### Finding the pressure that gives SnC5N8 (I-4) a desired band gap

To find out which pressure gives SnC5N8 (I-4) a band gap of 2.920 eV, within 0.007 eV, we carry out a series of PBE0@PBE calculations in GPAW 26.7.0. All structures were first relaxed with PBEsol and then used as they were. Calculations are available only at the following settings: 0, 3, 6 and 9 GPa.

The first run, at 0 GPa, gives 2.818 eV. The opening run was placed at the edge of the range of settings. Its result fell short of the target, which leaves only the settings on one side to explore. Moving to 6 GPa gives 2.918 eV. The result lies within the tolerance of the target value, so no further runs are needed.